This search covers 15 crystals of two elements. It seeks an elastic constant C12 of 41.4 GPa (tolerance 7.0 GPa) and calculates it with PET-OMAD-S in UPET for one candidate at a time.

Candidates and their volume per atom, known from earlier calculations:

| candidate | structure | volume per atom (Å³) |
|---|---|---|
| Zn2Bi | P6_3/mmc | 20.89 |
| PdSn2 | fluorite | 22.30 |
| SrGe2 | CdI2 type | 24.67 |
| Pd5Pt3 | R-3m | 14.66 |
| TaGe | zinc blende | 24.07 |
| Ge7Pb5 | P3 | 30.00 |
| VSe | WC type | 14.83 |
| GaN | wurtzite | 11.38 |
| In2O | Pn-3m | 21.44 |
| TaPd2 | I4/mmm | 15.49 |
| TiO2 | I4_1/amd | 11.29 |
| SiS2 | I-42d | 21.76 |
| LiPt | WC type | 13.43 |
| VRh8 | I4/mmm | 13.35 |
| RhSb3 | Im-3 | 24.75 |

Earlier results for crystals of two elements show that those with a larger volume per atom mostly have a lower elastic constant C12. This guides the choice here.

1. TiO2 is run first and yields 143.7 GPa.
2. The result exceeds the target, so the search moves to a larger volume per atom: Zn2Bi (20.89 Å³) yields 136.5 GPa.
3. Too high. Next comes RhSb3, with a larger volume per atom of 24.75 Å³, giving 45.1 GPa.

The match to 41.4 GPa identifies this crystal as the one sought. Three runs were made in all.